To pin down the share of Ti replaced by Hf at which ZrTi3O8 (C222) had a mean nearest-neighbour distance of 1.963 Å, within 0.003 Å, a series of PBE runs was made in VASP 6.6.1. Only a fixed set of settings was available for the simulations: 0, 33.3, 66.7 and 100 %.

Starting at 0 %, the calculation returned 1.956 Å.

The first run had used the setting at one end of the range, and its value came out too low. That left only settings on one side, so the next run used 66.7 %, which gave 2.018 Å.

With the target somewhere between 0 % and 66.7 %, a run at 33.3 % followed. The result was 1.963 Å.

That settled it. The result lay within the tolerance, and three runs had been enough.